## Finding the shear strain between [0001] and [11-20] that gives CdSe (wurtzite) the wanted minimum direct gap

The aim of this search is the shear strain between [0001] and [11-20] that brings the minimum direct gap of CdSe (wurtzite) to 1.89 eV within 0.01 eV. All runs use DD-r2SCANH in VASP 6.6.1. The crystal structures used here had already been relaxed with HSE06 before I ran these calculations. I have set up calculations at 0, +2.25, +4.5 and +6.75 % only. Settings between these values are not possible.

I started at 0 %, which gives 1.92 eV. Since the first value, taken at one end of the available settings, was too high, the remaining candidates all lie on a single side. Next comes +2.25 %, and it gives 1.89 eV. Since this is within the tolerance, no further runs were needed.